The question here is at which share of Si replaced by Ge the lattice parameter a of Si (C2/m) reaches 14.05 Å, within 0.03 Å. We answer it with Tersoff calculations in LAMMPS. The available settings are 0, 37.5, 62.5, 75 and 100 %, and no others can be run.

We start at 100 % and get 14.45 Å. With the first run at one end of the range and its value too high, the remaining choices all lie on one side. Running 75 % gives 14.31 Å. From a straight line through the last two points, the target should be at roughly 29 %. At 37.5 %, the nearest setting, we get 14.06 Å. This falls inside the tolerance, so the search is finished.